Which of 11 single layers has an electron affinity of 4.52 eV, within 0.06 eV? To find out, I calculated the electron affinity of the candidates one at a time with PBEsol in PySCF. All structures had first been relaxed with r2SCAN, and the calculations were made on those. From earlier calculations, the band gap of every candidate is already known. The values are as follows.

| candidate | band gap (eV) |
|---|---|
| BiSbTe2Se | 0.67 |
| Sb2AsPO8 | 3.70 |
| HfSnS4 | 0.30 |
| Sb2AsPS8 | 0.90 |
| WTe2 | 1.02 |
| Pt2SnSe6 | 1.06 |
| Pt2SnTe6 | 0.36 |
| Sb2AsPSe8 | 0.51 |
| Hf2TeSeS2 | 0.46 |
| Zr2Se3S | 0.53 |
| Pt2SnS6 | 1.55 |

Among single layers, a larger band gap has mostly gone together with a smaller electron affinity in earlier results, and this guided the search.

The first candidate was Hf2TeSeS2, for which the electron affinity came out as 5.01 eV.

The result being too high, the next candidate was Pt2SnSe6, which has a larger band gap (1.06 eV). It gave 4.37 eV.

A straight line through the last two results puts the target at a band gap of about 0.92 eV. Of the candidates left, Sb2AsPS8 comes nearest, at 0.90 eV, and it gave 4.52 eV.

This is the crystal I was looking for, so the search ends here.